Calculations with PET-MAD-S 1.6 in UPET 0.3.1 are used to find the biaxial strain in the (0001) plane at which the mean nearest-neighbour distance of Pb2TeSe (R-3m) is 3.1635 Å, within 0.0010 Å. The set of settings at which runs are possible is limited to -1, 0, +1 and +2 %.

A first calculation at 0 % gives 3.1545 Å. The current value is too low. It is known that stretching a crystal usually moves its atoms apart. The search therefore moves to +2 %, which yields 3.1721 Å. The straight line through the two most recent results meets the target at roughly +1.0 %. At +1 %, the nearest setting that can be used, the calculation gives 3.1629 Å. This value meets the target of 3.1635 Å within the tolerance, and no further run is needed.

The runs described above are listed below in the order in which they were performed.

| strain (%) | mean nearest-neighbour distance (Å) |
|---|---|
| 0 | 3.1545 |
| 2 | 3.1721 |
| 1 | 3.1629 |